## Control of volume per atom in C (diamond) by strain along [001] under uniaxial stress

We determine, with PBE calculations in VASP 6.6.1, the strain along [001] under uniaxial stress that brings the volume per atom of C (diamond) to 5.768 Å³ within 0.010 Å³. Calculations are available only at 0, +1.5, +3 and +4.5 %.

We start at 0 %, which gives 5.704 Å³. It is known that stretching a crystal usually gives it more volume. With the value so far too low, the search moves to +1.5 %, which yields 5.772 Å³. With this result inside the tolerance, the search is complete after two runs. Exactly 5.768 Å³ would require about +1.41 %, as interpolation between the runs shows.